At which biaxial strain in the (0001) plane does the in-plane stress of VC (WC type) come to -8.681 GPa, within 1.000 GPa? Calculations with WC, carried out in SIESTA, are used to answer this. Only the settings -2, -1, +1 and +2 % are available for the runs.

The initial calculation at -1 % yields -5.685 GPa. The result so far is too high, and since more stretching needs more tensile stress, the setting -2 % is the appropriate next step. It gives -11.975 GPa. Since -2 % and -1 % are adjacent settings whose results enclose the target of -8.681 GPa, and neither lies within the tolerance, no suitable setting exists. The best available is -1 %, giving -5.685 GPa. A linear estimate between the two results puts the target at about -1.5 %.